So, for AlGaInP3 (Imm2), we're looking for the biaxial strain in the (001) plane where the volume per atom comes out at 23.057 Å³, within 0.050 Å³. Each run is a PBE calculation in VASP. Here the choice is fixed in advance: a run is possible at -2, -1, 0, +1 and +2 % and at no other setting.

We start at 0 % and get 22.587 Å³. So far the result is too low. We know that stretching a crystal usually gives it more volume. That points us to +2 %, which comes out at 23.041 Å³. And that does it. At +2 % the value is 23.041 Å³, close enough to 23.057 Å³, and it took two runs.